# Searching among crystals that contain aluminium for a wanted band gap

The goal is to find which of 9 crystals that contain aluminium has a band gap of 5.640 eV, within 0.100 eV. The band gap is calculated with PBE+D3 in SIESTA 5.4.2, one candidate at a time. A relaxation with PBE+D3(BJ) was done first. The calculations here use the resulting structures. The table below shows the known mean atomic mass of each candidate.

| candidate | structure | mean atomic mass (u) |
|---|---|---|
| Al4TeSeS2 | P3m1 | 47.3 |
| AlH3O3 | P2_1/c | 11.1 |
| AlB3P4 | Imm2 | 22.9 |
| AlGaTe2 | P3m1 | 88.0 |
| AlAgCl4 | C2/m | 46.1 |
| AlB5N6 | P-62m | 13.8 |
| AlInS3 | Cm | 47.6 |
| Al8Se5S3 | Pm | 44.2 |
| AlB3As4 | Imm2 | 44.9 |

Among crystals that contain aluminium, a higher mean atomic mass mostly goes with a smaller band gap. This is known from earlier results. It helps us choose the next candidate.

I started with Al4TeSeS2. The calculation gives 0.372 eV. The value lies below the target. A crystal with a lower mean atomic mass is therefore next. This is AlH3O3, at 11.1 u. The result is 5.608 eV. The target of 5.640 eV is met within the tolerance. The search over crystals took two runs.